The aim here is to find the pressure at which the band gap of HfPbSO2 (P4/mmm) equals 1.14 eV to within 0.01 eV. The calculations use LDA as implemented in VASP 6.6.1. Calculations are available only at 0, 3, 6, 9 and 12 GPa.

A first calculation at 0 GPa yields 1.24 eV.

A value that is too high at the extreme setting of the range leaves only one direction open. The search continued with 6 GPa and obtained 1.17 eV.

A straight line through the last two runs reaches the target at about 8.6 GPa. The nearest available setting is 9 GPa, which gives 1.12 eV.

Between 6 GPa and 9 GPa no further setting is available, and neither of their results lies within the tolerance of the target value. The target, 1.14 eV, would be reached at about 7.8 GPa on a straight line between them. The closest result is that of 9 GPa, 1.12 eV.

All runs described in this section are collected in the following table, in the order in which they were performed.

```
pressure (GPa)  band gap (eV)
0                        1.24
6                        1.17
9                        1.12
```